The minimum direct gap of Mg4Zn3O7 (R3m) depends on the biaxial strain in the (11-20) plane. Using PBEsol in VASP, we search for the setting that brings it to 2.46 eV, within 0.01 eV. Each run must use one of the following settings: -4.5, -3, -1.5 and 0 %.

The run at 0 % serves as a starting point and gives 2.29 eV.

An extreme setting was tried first. Its result falls short of the target, which leaves settings on one side only. Next: -3 %, with 2.46 eV.

This result lies within the tolerance of the target, and the search ends here.